### The density of AlMoGe (P3_212) as a function of share of Ge replaced by Si

The task is to find the share of Ge replaced by Si at which AlMoGe (P3_212) has a density of 6.82 g/cm³, to within 0.07 g/cm³. The calculations use r2SCAN in VASP. Only the settings 0, 33.3, 66.7 and 100 % are available for runs.

At 0 %, the first calculation yields 7.26 g/cm³.

The first result, taken at an end of the range, was too high. This leaves only one direction open. Running with 33.3 % gives 6.82 g/cm³. The result lies within the tolerance, and the target of 6.82 g/cm³ is met after two runs.